### A wanted Debye temperature among crystals that contain aluminium

Among 17 crystals that contain aluminium, which one comes to a Debye temperature of 322.6 K, within 20.0 K? To find out, SevenNet-l3i5 calculations are run in SevenNet, one crystal at a time. Here are the mean nearest-neighbour distances of all candidates, taken from earlier calculations.

```json
[
  {"candidate": "Al3BP4", "structure": "P-43m", "mean nearest-neighbour distance (Å)": 2.13},
  {"candidate": "ScAlO3", "structure": "cubic perovskite", "mean nearest-neighbour distance (Å)": 1.97},
  {"candidate": "Hf3Nb3Al2C4", "structure": "P3m1", "mean nearest-neighbour distance (Å)": 2.34},
  {"candidate": "EuAl9PdRh", "structure": "P-6m2", "mean nearest-neighbour distance (Å)": 2.62},
  {"candidate": "AlGaS3", "structure": "R-3", "mean nearest-neighbour distance (Å)": 2.40},
  {"candidate": "Zr3Hf3AlGe", "structure": "R-3", "mean nearest-neighbour distance (Å)": 2.78},
  {"candidate": "AlInS3", "structure": "R32", "mean nearest-neighbour distance (Å)": 2.48},
  {"candidate": "LaScAl2O6", "structure": "Fm-3m", "mean nearest-neighbour distance (Å)": 2.02},
  {"candidate": "Na2AlIn", "structure": "F-43m", "mean nearest-neighbour distance (Å)": 3.13},
  {"candidate": "ScAlN2", "structure": "P3m1", "mean nearest-neighbour distance (Å)": 1.95},
  {"candidate": "Al2Ga3InN6", "structure": "Pm", "mean nearest-neighbour distance (Å)": 1.94},
  {"candidate": "Al2O3", "structure": "R-3c", "mean nearest-neighbour distance (Å)": 1.87},
  {"candidate": "AlGa4SbAs4", "structure": "I-4m2", "mean nearest-neighbour distance (Å)": 2.51},
  {"candidate": "Al4CoNiRh2", "structure": "I4mm", "mean nearest-neighbour distance (Å)": 2.53},
  {"candidate": "Sr2TaAlO6", "structure": "P4/mcc", "mean nearest-neighbour distance (Å)": 2.11},
  {"candidate": "Al8Ni5Cu2Ir", "structure": "Cmmm", "mean nearest-neighbour distance (Å)": 2.51},
  {"candidate": "Al2CoCu2", "structure": "R3m", "mean nearest-neighbour distance (Å)": 2.53}
]
```

In previous results for crystals that contain aluminium, the Debye temperature is mostly lower when the mean nearest-neighbour distance is larger. That trend guides which candidate to try. The first candidate is AlGa4SbAs4, with a Debye temperature of 270.5 K. Too low, so a smaller mean nearest-neighbour distance is wanted next. AlGaS3, with 2.40 Å, gives 355.2 K. From the last two results, a straight line meets the target at a mean nearest-neighbour distance of roughly 2.44 Å. Among those left, AlInS3 is nearest with 2.48 Å, and its result is 331.3 K. Since this lies within the tolerance, the search ends with this crystal.